The workflow varies the biaxial strain in the (001) plane for HfPtGe2 (Pmn2_1). It stops when the calculated in-plane stress is within 0.40 GPa of 3.26 GPa. All runs use r2SCAN in VASP 6.6.1. Calculations are restricted to the settings -2, -1, +1 and +2 %.

The starting setting is -1 %. The calculated value there is -2.02 GPa.

The value so far is too low. Since more stretching needs more tensile stress, the next setting is taken from the side this points to. That setting is +2 %. It gives 3.48 GPa.

The target of 3.26 GPa is reached within the tolerance. The search stops after two runs.